Selecting from crystals that contain oxygen by target density

Among 12 crystals that contain oxygen, the task is to find a crystal whose density is 4.5 g/cm³ to within 0.2 g/cm³. The density is calculated with PET-MAD-S 1.6, in UPET, candidate by candidate.

The candidates are listed below with their mean atomic mass, which is already known.

<table>
<tr><th>candidate</th><th>structure</th><th>mean atomic mass (u)</th></tr>
<tr><td>BaZrSeO2</td><td>P4/mmm</td><td>68</td></tr>
<tr><td>CaHfO3</td><td>cubic perovskite</td><td>53</td></tr>
<tr><td>TiPbSeO2</td><td>P4/mmm</td><td>73</td></tr>
<tr><td>HfTi3O8</td><td>Amm2</td><td>38</td></tr>
<tr><td>SrCrO4</td><td>P2_1/c</td><td>34</td></tr>
<tr><td>MgCd2WO6</td><td>I4/m</td><td>53</td></tr>
<tr><td>Sr2MgWO6</td><td>P4/mbm</td><td>48</td></tr>
<tr><td>Si2As2O</td><td>Cmc2_1</td><td>44</td></tr>
<tr><td>Nb2MoO8</td><td>Cmm2</td><td>37</td></tr>
<tr><td>Ta3SbO10</td><td>Pmm2</td><td>59</td></tr>
<tr><td>HfGeO4</td><td>P6_3mc</td><td>53</td></tr>
<tr><td>TaNbO5</td><td>P2_1/m</td><td>51</td></tr>
</table>

Earlier results for crystals that contain oxygen show that those with a higher mean atomic mass mostly have a higher density, which guides the choice.

A first calculation, for TiPbSeO2, gives 7.4 g/cm³. Too high, so the search moves to a lower mean atomic mass and takes TaNbO5, with 51 u. The result is 6.0 g/cm³. Above target. Next is Nb2MoO8, whose mean atomic mass is lower, at 37 u. It returns 4.4 g/cm³. The search ends with this crystal, which meets the target after three runs.